## A target longitudinal speed of sound among crystals that contain scandium

Using PET-MAD-S 1.6+D3(BJ) in UPET 0.3.1, we calculate the longitudinal speed of sound of 10 crystals that contain scandium one by one until a value of 8.7 km/s, within 0.1 km/s, turns up.

The table below lists the volume per atom for each candidate, taken from earlier calculations.

| candidate | structure | volume per atom (Å³) |
|---|---|---|
| ScGaInN3 | P3m1 | 10.922 |
| Y6ScAlN8 | C2/m | 13.364 |
| Sc4AlIn3N8 | Cm | 11.251 |
| Sc2InN3 | P-3m1 | 11.556 |
| MgScSe2I | I-4m2 | 29.004 |
| ScInN2 | C2/m | 11.792 |
| Sc2AlN3 | P-3m1 | 10.130 |
| Y2Sc2GaInN6 | C2 | 12.341 |
| ScInN2 | R3m | 14.931 |
| Sc2GaN3 | P-3m1 | 10.510 |

We choose candidates with one rule in mind: in earlier results for crystals that contain scandium, those with a larger volume per atom mostly had a lower longitudinal speed of sound.

1. The first candidate is ScInN2 (R3m), with a longitudinal speed of sound of 6.2 km/s.
2. The result is below the target, which points to a crystal with a smaller volume per atom. For Sc2AlN3, with a volume per atom of 10.130 Å³, the value obtained is 10.2 km/s.
3. A straight line through the last two results puts the target at a volume per atom of about 11.930 Å³. Of the remaining candidates, ScInN2 (C2/m) comes closest, with 11.792 Å³, and gives 7.4 km/s.
4. A linear estimate based on the last two results gives a volume per atom of about 11.020 Å³. The closest remaining candidate, ScGaInN3 with 10.922 Å³, gives 7.3 km/s.
5. Contrary to the rule of thumb, ScGaInN3 takes us further from the target. The volume per atom is clearly not the only factor, and we continue. Because the result is too low, Sc2GaN3 is calculated next. Its volume per atom of 10.510 Å³ is smaller, and it yields 8.7 km/s.

This crystal meets the target, and the search ends after five runs.